This section asks which biaxial strain in its plane gives Hg3AsSe4I (single layer) a minimum direct gap of 3.081 eV, within 0.009 eV, and answers it with GLLB-SC calculations in GPAW. Before these calculations, the structures were relaxed with PBEsol. Calculations can be done at 0, +0.5, +1 and +2 % and at no other setting.

The first run, at +0.5 %, gives 3.122 eV. The value is too high. Since a single run does not show the direction, a second one follows at 0 % and gives 3.138 eV. The last two runs, joined by a straight line, point to about +1.78 %. At +2 %, the nearest setting available, the result is 3.056 eV. A linear estimate from the last two runs puts the target at about +1.39 %. The nearest available setting, +1 %, gives 3.103 eV. Both +1 % and +2 % miss 3.081 eV, although the target lies between their results and no setting exists between them. The best available choice is +1 %, which gives 3.103 eV. A linear estimate puts the crossing near +1.47 %.

The following table gives each of these runs in order of execution.

| strain (%) | minimum direct gap (eV) |
|---|---|
| 0.5 | 3.122 |
| 0 | 3.138 |
| 2 | 3.056 |
| 1 | 3.103 |